The aim is to find, among 9 crystals of space group R3m, one with a maximum zone-centre phonon frequency without LO shift of 350.1 cm⁻¹ (tolerance 10.0 cm⁻¹). Each candidate is calculated in turn with PBE in VASP. Known volumes per atom from earlier calculations, per candidate:

\begin{tabular}{lr}
\hline
candidate & volume per atom (Å³) \\
\hline
Sb7As & 30.96 \\
KLuTeS & 29.65 \\
KYTeS & 30.77 \\
ScGaN2 & 13.26 \\
Al4As3P & 22.84 \\
CdHgTeSe & 33.33 \\
NaPSeS & 20.45 \\
Ga2In3AsP4 & 24.80 \\
AlGaIn2Sb4 & 33.25 \\
\hline
\end{tabular}

Among crystals of space group R3m, a larger volume per atom has mostly gone with a lower maximum zone-centre phonon frequency without LO shift in earlier results, so the search uses that. The first run, for KYTeS, gives 229.8 cm⁻¹. Too low, so next a crystal with a smaller volume per atom: Ga2In3AsP4 (24.80 Å³), which gives 345.2 cm⁻¹. This crystal meets the target within the tolerance. Total: two runs.